## A target Young's modulus among crystals that contain sulfur

The goal is to find, among 12 crystals that contain sulfur, one with a Young's modulus of 33.26 GPa to within 3.00 GPa. We compute the Young's modulus candidate by candidate, using rev-vdW-DF2 in VASP 6.6.1. So we start from what earlier calculations give for the volume per atom of each candidate:

| candidate | structure | volume per atom (Å³) |
|---|---|---|
| Ge2SeS | Pmn2_1 | 22.18 |
| GeS2 | P4_2/nmc | 22.19 |
| GaInS2 | Cm | 22.19 |
| Ge2SeS | R-3m | 21.08 |
| Ga3InS4 | Cm | 22.83 |
| WMoSe2S2 | P-6m2 | 19.19 |
| ReSeS | P-3m1 | 18.52 |
| SnS | Pnma | 24.65 |
| WS2 | Pa-3 | 17.09 |
| WSeS | Cm | 19.34 |
| RuS2 | P6_3/mmc | 17.64 |
| HgS | P3_221 | 24.15 |

Earlier results for crystals that contain sulfur show that those with a larger volume per atom mostly have a lower Young's modulus, so we use that to choose.

Our first calculation is for WMoSe2S2, which comes to 94.68 GPa. That is too high, so a crystal with a larger volume per atom comes next: Ga3InS4, with a volume per atom of 22.83 Å³. It gives 48.02 GPa. From a straight line through the last two results, we'd want a volume per atom around 23.98 Å³. That points to HgS (24.15 Å³), with a result of 34.32 GPa. That matches 33.26 GPa, so the search ends here after three runs.